Using SevenNet with SevenNet-0, I went through 15 crystals that contain cobalt one at a time to find one with a mean nearest-neighbour distance of 2.412 Å, within 0.009 Å. The candidates, with their mean atomic mass, which is known already:

```
candidate    structure  mean atomic mass (u)
Co2PtSi6        I4/mmm                    53
CoNi2Ge6        I4/mmm                    68
Fe2CoNi3Pd2       C2/m                    70
Co9Mo            P-6m2                    63
CoRu11            Pmm2                    98
Al6CoNiRu4        Cmmm                    57
CoNi2IrSi4          Pm                    60
Co4SnP           P-6m2                    64
MnFe2Co           P3m1                    56
Co3PdSi4            R3                    49
LiCoIrSi          R-3m                    72
Fe2CoPt           Cmmm                    91
Co2NiRu3         P-3m1                    80
Al2FeCo         Pmc2_1                    42
Co3PdIr           P2/m                    95
```

For crystals that contain cobalt, previous results show the mean nearest-neighbour distance is mostly larger where the mean atomic mass is higher. We use this to pick the next candidate.

CoNi2IrSi4 goes first and comes out at 2.327 Å. Too low. Going to a higher mean atomic mass, I picked LiCoIrSi (72 u), which gives 2.410 Å. That is the one. Finished after two runs.